## InAuCl4 (C2/m): pressure required for a target lattice parameter a

The task is to find the pressure that brings the lattice parameter a of InAuCl4 (C2/m) to 11.136 Å, within 0.010 Å, with PBE+D3(BJ) calculations in SIESTA. Runs could be performed at 0, 0.5, 1 and 2 GPa and at no other settings.

The first run, at 0 GPa, gives 11.428 Å. It is known that pressure usually shortens the lattice parameters. As the current value is too high, the next run uses 0.5 GPa and gives 11.336 Å. A linear estimate from the last two runs puts the target near 1.59 GPa. The closest setting available is 2 GPa, which gives 11.137 Å. This falls within the tolerance, which concludes the search.